At which biaxial strain in the (001) plane does the transverse speed of sound of SrS (rock salt) come to 2.988 km/s, within 0.008 km/s? I settle this with PBEsol calculations in Quantum ESPRESSO. I can run the calculations only at the following settings: 0, +1.2, +2.4 and +3.6 %.

The first run, at 0 %, gives 3.044 km/s. I began at the extreme setting of the range. That result was above the target, which leaves only the settings on one side. With +2.4 % I get 2.972 km/s. The target lies between the results at 0 % and +2.4 %, so I run at +1.2 %, which lies between them. It gives 3.010 km/s. The search ends without a match. Neighbouring settings +1.2 % and +2.4 % bracket the target of 2.988 km/s, yet both results stay outside the tolerance. I record +2.4 % as the closest, with 2.972 km/s, and note that linear interpolation puts the target at about +1.9 %.